At what biaxial strain in the (0001) plane does the volume per atom of TaNb5N6 (P-62m) reach 10.631 Å³, to within 0.030 Å³? This is answered with a series of revPBE calculations in SIESTA. No intermediate settings are available, as runs are limited to -1.6, -0.8, 0, +0.8 and +1.6 %.

We start at 0 %, which gives 10.895 Å³. At this point the result is too high. It is known that stretching a crystal usually gives it more volume, so the search moves to −0.8 %, obtaining 10.765 Å³. The last two runs, joined by a straight line, point to about −1.62 %. Running at the nearest available setting, −1.6 %, gives 10.636 Å³. This meets the target of 10.631 Å³ within the tolerance, which concludes the search.